Which biaxial strain in the (001) plane gives HfTi8 (Amm2) a volume per atom of 17.14 Å³, within 0.03 Å³? To find out, we ran PBEsol calculations in VASP at several settings. Only the settings -1, 0, +1 and +2 % were available for the runs.

Starting at +2 %, we obtain 17.38 Å³.

Because stretching a crystal usually gives it more volume, a result that is too high tells us which side of the range to try next. We therefore choose +1 % and obtain 17.16 Å³. This is within the tolerance, and the search ends with two runs in total.